At what pressure does the density of Mg2C3 (Pnnm) reach 2.483 g/cm³, to within 0.010 g/cm³? Calculations with HSE06 in VASP 6.6.1 answer the question. Only certain settings are open to the calculations here, namely 0, 3, 6 and 12 GPa.

We begin at 6 GPa, which yields 2.377 g/cm³.

At this point the value is too low. It is well established that pressure raises the density, so 12 GPa is the sensible next step. It gives 2.490 g/cm³.

That is within the tolerance, so the search stops here.